Which of the crystals that contain aluminium has the target shear modulus?

Using r2SCAN in the unnamed plane-wave code, we go through 10 crystals that contain aluminium one by one, looking for a shear modulus of 176.34 GPa within 3.00 GPa. For each candidate, the volume per atom from earlier calculations is as follows.

```
candidate           volume per atom (Å³)
AlSb (zinc blende)                  29.5
MnAl2Si (P6_3/mmc)                  13.6
Al3SbAs2 (P3m1)                     25.0
AlCuIrRu (P4mm)                     13.1
TiAlCu (I4mm)                       14.3
TaAl3 (I4/mmm)                      15.6
Al3Cu (C2/m)                        14.7
AlGaInP3 (Cm)                       22.0
TiAl2Cu (P4/mmm)                    14.5
Sc2AlN3 (P4/mmm)                    10.5
```

Earlier results for crystals that contain aluminium show that those with a larger volume per atom mostly have a lower shear modulus, which helps choose where to look next. Our first calculation is for TiAl2Cu and gives 84.08 GPa. That is too low, so a crystal with a smaller volume per atom is next: Sc2AlN3, whose volume per atom is 10.5 Å³. It gives 174.92 GPa. So this is the one, and no further candidates need checking.